One candidate at a time, the maximum gap near the Fermi level of 16 tantalum-doped crystals that contain oxygen is calculated with PBEsol in Quantum ESPRESSO 7.5 until one lies within 0.10 eV of 2.01 eV.

Earlier calculations give the change in volume per atom of each candidate, as listed below.

| candidate | crystal structure | defect | change in volume (%) |
|---|---|---|---|
| HfO2 | P4_2/nmc | Ta-doped, −2% biaxial strain in the (001) plane, cell of 24 atoms | −0.5 |
| MgMoO4 | P2/c | Ta-doped, cell of 24 atoms | 1.4 |
| LiNbO3 | R3c | Ta-doped, cell of 40 atoms | 0.0 |
| Li2ZrMoO6 | R3 | Ta-doped, cell of 40 atoms | 0.5 |
| ZrHf2TiO8 | P-42m | Ta-doped, cell of 24 atoms | −0.7 |
| Sr2HfTiO6 | I4/m | Ta-doped, cell of 40 atoms | −0.4 |
| Zr2HfTiO8 | I-4 | Ta-doped, cell of 48 atoms | 0.3 |
| Zr3HfO8 | I-42m | Ta-doped, cell of 24 atoms | −0.5 |
| SrTiO3 | cubic perovskite | Ta-doped, cell of 35 atoms | 1.6 |
| HfSnO4 | Cmmm | Ta-doped, −0.8% biaxial strain in the (010) plane, cell of 24 atoms | −0.2 |
| TiSnPb2O6 | P4mm | Ta-doped, cell of 40 atoms | 0.4 |
| Hf3TiO8 | P-43m | Ta-doped, cell of 48 atoms | 0.4 |
| WO3 | P4/nmm | Ta-doped, −1% biaxial strain in the (001) plane, cell of 32 atoms | 0.3 |
| NbPO5 | P4/nmm | Ta-doped, cell of 28 atoms | −0.5 |
| WMoO6 | Cmcm | Ta-doped, cell of 32 atoms | 0.7 |
| HfWO5 | Cc | Ta-doped, cell of 28 atoms | 0.2 |

Earlier results for tantalum-doped crystals that contain oxygen show that those with a larger change in volume per atom mostly have a smaller maximum gap near the Fermi level, and this guides the choice.

For Ta-doped Hf3TiO8, the first candidate, the maximum gap near the Fermi level comes out as 3.56 eV.

The value lies above the target, so the search turns to a larger change in volume per atom and takes Ta-doped MgMoO4, at 1.4 %. This gives 2.60 eV.

Since the result is above the target, the next candidate has a larger change in volume per atom. The choice is Ta-doped SrTiO3 (1.6 %), which gives 2.08 eV.

This crystal is the one the search was looking for, found after three runs.